Crystals of space group P-1 that contain arsenic: locating a crystal with a prescribed formation energy

From 8 crystals of space group P-1 that contain arsenic, a crystal with a formation energy of -0.359 eV/atom, within 0.040 eV/atom, was sought. Each candidate was calculated individually with PBE in VASP. Known values of the mean atomic mass for all candidates were as follows.

| candidate | mean atomic mass (u) |
|---|---|
| SrAs2H4O8 | 24.6 |
| Cr3SnAs7 | 72.7 |
| LaMnCuIr2As12 | 90.6 |
| TiTlAsSe5 | 90.3 |
| BiSbAs2O10 | 45.8 |
| CaAs2H4O8 | 21.5 |
| MgAs2H4O8 | 20.4 |
| Pb4AsTe2Br | 154.9 |

Earlier results for crystals of space group P-1 that contain arsenic had shown a tendency for those with a higher mean atomic mass to have a higher formation energy as well, and the search made use of this.

1. A first calculation for SrAs2H4O8 yielded a formation energy of -1.460 eV/atom.
2. Since the value fell short of the target, the next candidate had a higher mean atomic mass. This was LaMnCuIr2As12 (90.6 u), which gave -0.353 eV/atom.

This crystal was therefore the one sought, and the search ended.